**Working out the strain along [0001] under uniaxial stress needed for a given maximum zone-centre phonon frequency without LO shift in Al2AsP (P3m1)**

We wanted to find the strain along [0001] under uniaxial stress at which Al2AsP (P3m1) had a maximum zone-centre phonon frequency without LO shift of 429.1 cm⁻¹, give or take 0.8 cm⁻¹. For that we ran PBEsol in VASP 6.6.1. Only the settings -3, -2, -1 and 0 % are admissible for the calculations.

Our first try was at 0 %, which came out at 412.2 cm⁻¹. That first run, at the outermost setting, gave a value that was too low. Nothing lay past it, so we went the other way to -2 %, and the result was 424.0 cm⁻¹. From the last two runs, a linear estimate gave about -2.9 %. We could not run exactly there, so we took -3 % and got 428.9 cm⁻¹. That was within the tolerance, so we stopped there.